### A search over the pressure for a target lattice parameter a of CdSe (zinc blende)

The task is to find the pressure that brings the lattice parameter a of CdSe (zinc blende) to 6.066 Å, within 0.007 Å. Each run is a calculation with r2SCAN in GPAW 26.7.0. Calculations are available only at the following settings: 0, 1.5, 3 and 4.5 GPa.

The search starts at 0 GPa, which gives 6.126 Å. So far the result is too high. It is known that pressure usually shortens the lattice parameters. The search therefore moves to 3 GPa. The value there is 6.023 Å.

A straight line through the last two runs reaches the target at about 1.7 GPa. The nearest available setting is 1.5 GPa. It gives 6.071 Å. The result is close enough to 6.066 Å. The search is complete after three runs.

The table below lists all runs described above, in the order in which they were made.

| pressure (GPa) | a (Å) |
|---|---|
| 0 | 6.126 |
| 3 | 6.023 |
| 1.5 | 6.071 |